Screening of crystals that contain tellurium for a given density

Calculations with r2SCAN in the unnamed plane-wave code are made for one candidate at a time to find which of 11 crystals that contain tellurium has a density of 5.065 g/cm³ to within 0.100 g/cm³.

The mean atomic mass is already known for all candidates and is listed as follows.

```
candidate	structure	mean atomic mass (u)
MgZn2Te2Se	Cm	82
ZnCdTe2	Pmc2_1	108
MoTeO6	P4/mbm	40
RuTeSe	Pmn2_1	103
LiBiTe2	R-3m	118
La4InTe3	I4/mmm	132
MgAg2SnTe3S	Cc	97
ZnSnPb2Te4	P2/m	139
Hg5TeSeS3	R3m	131
LiTaTeO6	Imma	46
Sr2NiTeO6	Immm	46
```

In earlier results for crystals that contain tellurium, mean atomic masses and densities mostly moved in the same direction: a higher mean atomic mass, a higher density. This trend guides the selection here.

The first candidate is RuTeSe. Its density comes out as 8.199 g/cm³.

This is too high, so a crystal with a lower mean atomic mass is next: MoTeO6, with 40 u. It gives 5.160 g/cm³.

The search ends here with this crystal. Total: two runs.